Here the task is to find, among 14 crystals of space group C2 that contain sulfur, a crystal whose effective hole mass is 1.17 mₑ, with a tolerance of 0.05 mₑ. Each candidate is calculated separately with r2SCAN, running VASP.

From earlier calculations I already know the band gap of each candidate:

```
candidate,band gap (eV)
In2Ag2Te3S,0.6
ScAlCdTe2S2,2.0
Cd2HgTeSeS,0.4
CdAg2SiSe2S2,1.1
CdCu2GeSe2S2,0.4
Zr2HfTiS6O2,1.0
Cd6TeS5,1.3
NaAl2Ag3B2S8,2.6
CsRb3Ga4S8,3.6
TiSn3Se2S6,0.5
AlInCdTe2S2,1.6
SiGeSn2Se4S4,2.2
CuAg5As2S8,0.6
In2Ag2TeS3,0.7
```

Earlier results tell me that, for crystals of space group C2 that contain sulfur, the effective hole mass mostly follows the band gap. This guides which candidate I try next.

The first candidate is CsRb3Ga4S8. It gives 1.77 mₑ.

The result is too high. The next candidate should have a smaller band gap, so I take SiGeSn2Se4S4, with 2.2 eV, and obtain 0.86 mₑ.

From a linear estimate based on the last two results, the target should lie near a band gap of 2.7 eV. The closest remaining candidate is NaAl2Ag3B2S8 (2.6 eV). It gives 1.37 mₑ.

Let me sum up where the search stands after three runs. Judging by the results and the rule I followed, the band gap I need lies between 2.2 eV and 2.6 eV. No candidate left untried has a band gap in that window. The best I found was 1.37 mₑ, for NaAl2Ag3B2S8.